## How the film height of SbAsTe2S (single layer) depends on biaxial strain in its plane

I ran PBEsol in GPAW to find the biaxial strain in its plane at which SbAsTe2S (single layer) reaches a film height of 6.877 Å. The tolerance was 0.020 Å. The settings available to me are -1.5, 0, +1.5 and +3 %, and nothing in between.

I started at +1.5 %. That gives 6.770 Å.

The result falls short of the target. One run can't tell me which way to move, so I tried 0 % as well. It came out at 6.872 Å.

So the answer is 0 %, where the result is 6.872 Å. The search took two runs.